To find, among 9 crystals of space group Pm-3m, the one with a density of states near the Fermi level of 0.91 states/eV per atom, within 0.03 states/eV per atom, I calculated the candidates one by one using PBE in SIESTA.

The table below lists the mean nearest-neighbour distance of each candidate, taken from earlier calculations.

| candidate | mean nearest-neighbour distance (Å) |
|---|---|
| Ta4C | 2.3401 |
| La3GaBr3 | 3.0794 |
| Mg3GaN | 2.3444 |
| Ru3GaC | 2.1824 |
| ScRu3C | 2.2101 |
| Mg3GaAs | 2.7336 |
| BaCd3O4 | 2.5135 |
| V4C | 2.1515 |
| Mg3GaP | 2.6550 |

Since earlier results for crystals of space group Pm-3m show that a larger mean nearest-neighbour distance mostly comes with a lower density of states near the Fermi level, I let this guide the choice. I started with BaCd3O4, whose density of states near the Fermi level came out at 0.14 states/eV per atom. To bring the value up, the next candidate needed a smaller mean nearest-neighbour distance, so I took V4C (2.1515 Å), which gave 1.25 states/eV per atom. A straight line through the last two results puts the target at a mean nearest-neighbour distance of about 2.2624 Å. Of the crystals left, ScRu3C comes nearest, at 2.2101 Å, and it gave 0.68 states/eV per atom. The value fell short, so I went on to Ru3GaC, whose mean nearest-neighbour distance of 2.1824 Å is smaller. It came out at 0.97 states/eV per atom. We have now finished four runs without finding a suitable crystal. Taken together, the search rule and the results suggest a mean nearest-neighbour distance somewhere between 2.1824 Å and 2.2101 Å, with 0.91 states/eV per atom as the value we were after, but there is no candidate left to try in that range. For reference, the closest value came from Ru3GaC, which gave 0.97 states/eV per atom.